### Which of the crystals of space group I-4m2 that contain oxygen has the wanted elastic constant C11

Calculations in GPAW with PBEsol give the elastic constant C11 of one candidate at a time. The search covers 9 crystals of space group I-4m2 that contain oxygen. The target is 300.0 GPa, within 4.0 GPa.

Earlier calculations give the formation energy of each candidate. The table lists them.

```
candidate  formation energy (eV/atom)
ZrGeO4                        −2.5302
SnSiO4                        −2.0389
SiO2                          −2.7455
TiSnO4                        −2.3639
ScTaO4                        −3.2277
YTaSi2O8                      −3.0041
LuTaO4                        −3.2055
ZrHfO4                        −3.5112
ScTaSi2O8                     −2.9904
```

We can use a trend here. Earlier results for crystals of space group I-4m2 that contain oxygen show that the elastic constant C11 is mostly lower where the formation energy is higher. This points to the next candidate. We start with YTaSi2O8. The result is 404.5 GPa. Too high. We move to a higher formation energy and pick ZrGeO4 (−2.5302 eV/atom). The result is 318.0 GPa. Draw a straight line through the last two results. It reaches the target near a formation energy of −2.4316 eV/atom. The closest remaining candidate is TiSnO4 (−2.3639 eV/atom), which gives 313.3 GPa. Above target, so the search turns to a higher formation energy. SnSiO4 has −2.0389 eV/atom and gives 300.8 GPa. It meets the tolerance. This crystal is the answer, found after four runs.